Which of 11 crystals of three elements has a formation energy of −2.008 eV/atom, within 0.080 eV/atom? We answer this one candidate at a time. Each calculation uses SevenNet-l3i5 in SevenNet.

Each candidate's mean nearest-neighbour distance was calculated before. The values are listed here.

```
candidate  structure  mean nearest-neighbour distance (Å)
Ni2TeS         P-6m2                                2.522
CuSbS2           R3m                                2.381
Zr2HfO6       I4/mmm                                2.214
ZrCo6Ge6      P6/mmm                                2.459
AlCo2Mo       P4/mmm                                2.532
HfNbMo2         P2/m                                2.755
YCo4B         P6/mmm                                2.253
Ta2MnFe       P4/mmm                                2.622
Ca2In2O5        C2/c                                2.171
MnFeNi          P3m1                                2.425
ZnGeAs2         Ama2                                2.460
```

The choice rests on earlier results for crystals of three elements. There, a larger mean nearest-neighbour distance mostly comes with a higher formation energy. The first calculation is for ZnGeAs2. It yields −0.144 eV/atom. Too high. The next candidate needs a smaller mean nearest-neighbour distance. We take Ca2In2O5, at 2.171 Å. The result is −2.043 eV/atom. That is the crystal we wanted. The search took two runs.